## Selecting a crystal from crystals of space group Fm-3m by its Young's modulus

The question in this part is which of 12 crystals of space group Fm-3m has a Young's modulus of 61 GPa, within 6 GPa, where the Young's modulus is calculated for one candidate at a time with PET-OMat-S in UPET 0.3.1.

The volume per atom of each candidate is already known from earlier calculations and is listed in the table below.

| candidate | volume per atom (Å³) |
|---|---|
| CrMoS6 | 24.1 |
| Na6MnCl8 | 24.2 |
| Sr2TaGaO6 | 12.7 |
| Li3Ga | 16.0 |
| ZnWPb2O6 | 13.3 |
| K2ReCl6 | 28.3 |
| Pt7Sb | 16.2 |
| Ni7Sb | 11.8 |
| Fe3Pd | 12.9 |
| K2CuPbBr6 | 33.5 |
| SrCaRu2O6 | 12.3 |
| Pd7Sb | 15.9 |

Among crystals of space group Fm-3m, previous results suggest that when the volume per atom is larger, the Young's modulus is mostly lower, so this relation was used to select candidates.

1. Starting with Pd7Sb, the Young's modulus comes out as 105 GPa.
2. Because the last result is too high, CrMoS6 was taken next, as its volume per atom of 24.1 Å³ is larger, and the calculation gives 57 GPa.

As this falls within the allowed deviation from 61 GPa, this crystal is the one that was sought, and the search stopped here.